At what number of layers does the minimum direct gap of MoS2 (R3m) reach 1.705 eV, within 0.010 eV? We answer this with LDA calculations in Quantum ESPRESSO. We did not relax the structures with the same method. That step was done with r2SCAN+D3(BJ). Only a fixed set of settings can be run: 1, 2, 3 and 4 layers.

First run: at 4 layers, we get 1.510 eV.

The first run sat at one end of the settings, and the value was too low. There is nowhere to go but the other way. So the next run uses 2 layers, which gives 1.640 eV.

Right direction, not far enough. We continue to 1 layer and get 1.702 eV.

Good, that is within the tolerance. No more runs are needed.